Screening crystals of space group Pm by minimum optical phonon frequency

The task is to find which of 10 crystals of space group Pm has a minimum optical phonon frequency of 97 cm⁻¹, to within 3 cm⁻¹. Calculations with MACE-MPA-0 in MACE give the minimum optical phonon frequency of one candidate at a time. We already know the mean atomic mass of every candidate and list it below.

| candidate | mean atomic mass (u) |
|---|---|
| Mg2Al2GaInO8 | 29.7 |
| Co2PtIrSi4 | 77.2 |
| Co4Ni4Si5Ge3 | 51.8 |
| Ni6IrRuSi8 | 54.4 |
| CoAg2Sn | 98.3 |
| Pt5RuSiGe2 | 138.9 |
| Si4GeSnN8 | 29.7 |
| MgHg3S4 | 94.3 |
| Mn3RuO8 | 32.8 |
| TiCdH2O4 | 28.3 |

Earlier results indicate that, within crystals of space group Pm, the minimum optical phonon frequency is mostly lower where the mean atomic mass is higher. This trend guides the selection.

We begin with Pt5RuSiGe2 and obtain 32 cm⁻¹. Too low, so we pick a crystal with a lower mean atomic mass. The choice is Ni6IrRuSi8, at 54.4 u, which gives 83 cm⁻¹. Since the value is too low, the search moves to Mn3RuO8, whose mean atomic mass is lower at 32.8 u. Its result is 44 cm⁻¹. Contrary to the rule of thumb, Mn3RuO8 takes the result further from the target. The mean atomic mass evidently does not decide everything, and we continue. To raise the result, the next candidate is TiCdH2O4, whose mean atomic mass of 28.3 u is lower. It gives 96 cm⁻¹. This crystal fits the target of 97 cm⁻¹, and the search concludes after four runs in total.